Calculations with MACE-MPA-0 in MACE 0.3.16 are used to find a strain along [100] under uniaxial stress for TaNb5N6 (Pmm2). At that setting, the uniaxial stress should equal -8.48 GPa within 1.00 GPa. The choice of setting is limited. A run can be made at -2, -1, +1 and +2 % only.

The first setting is -1 %. It gives -5.19 GPa. So far the result is too high. It is known that more stretching needs more tensile stress. The search therefore moves to -2 %. The value there is -10.63 GPa. No available setting meets the target. The results for -2 % and -1 % enclose -8.48 GPa, yet both fall outside the tolerance. Of these, -2 % comes nearest, with -10.63 GPa. Linear interpolation places the target at about -1.6 %.